Matching a wanted shear modulus within crystals of three elements

Which of 12 crystals of three elements has a shear modulus of 36.81 GPa, within 4.00 GPa? The shear modulus is calculated with SevenNet-l3i5 in SevenNet, one candidate at a time.

Earlier calculations give the mean nearest-neighbour distance of each candidate. The table lists these values.

<table>
<tr><th>candidate</th><th>structure</th><th>mean nearest-neighbour distance (Å)</th></tr>
<tr><td>V6AlP</td><td>Pm-3</td><td>2.387</td></tr>
<tr><td>TaNbN2</td><td>P-3m1</td><td>2.245</td></tr>
<tr><td>NiIrGe2</td><td>Pmn2_1</td><td>2.434</td></tr>
<tr><td>MoTe2O9</td><td>Cmmm</td><td>1.927</td></tr>
<tr><td>LiTi2O3</td><td>P-3m1</td><td>2.099</td></tr>
<tr><td>LiPbBr3</td><td>cubic perovskite</td><td>3.215</td></tr>
<tr><td>CoIrSi2</td><td>P2_1</td><td>2.406</td></tr>
<tr><td>ZnCuTe2</td><td>P3m1</td><td>2.591</td></tr>
<tr><td>MgZn5O6</td><td>Cm</td><td>1.998</td></tr>
<tr><td>LaScO3</td><td>R32</td><td>2.202</td></tr>
<tr><td>Mg6ZnO7</td><td>C2/m</td><td>2.123</td></tr>
<tr><td>LaTaO4</td><td>Cmmm</td><td>2.067</td></tr>
</table>

In earlier results for crystals of three elements, the mean nearest-neighbour distance and the shear modulus mostly move in opposite directions. A larger mean nearest-neighbour distance thus points to a lower shear modulus. This guides the choice.

First comes ZnCuTe2. Its result is 9.29 GPa.

Too low. The next candidate should have a smaller mean nearest-neighbour distance. V6AlP, at 2.387 Å, gives 48.71 GPa.

From the last two results, a linear estimate gives a mean nearest-neighbour distance of about 2.449 Å. Among the remaining crystals, NiIrGe2 is nearest, at 2.434 Å. The calculation gives 38.78 GPa.

The crystal matches the target within the tolerance. The search ends.